Finding the biaxial strain in the (010) plane that gives Nb2CN (Imm2) a chosen mean nearest-neighbour distance

We seek the biaxial strain in the (010) plane at which Nb2CN (Imm2) has a mean nearest-neighbour distance of 2.2200 Å, to within 0.0020 Å. The answer comes from PBE calculations run in VASP 6.6.1. No settings other than -1.5, 0, +1.5 and +3 % can be run.

A first run at 0 % gives 2.2325 Å. Because stretching a crystal usually moves its atoms apart, the search can respond to a value that is too high in a definite way. It continues with -1.5 %. That run gives 2.2196 Å. At -1.5 %, the value of 2.2196 Å lies close enough to 2.2200 Å. The search is complete after two runs. The exact target of 2.2200 Å would correspond to about -1.45 %, by interpolation between the runs.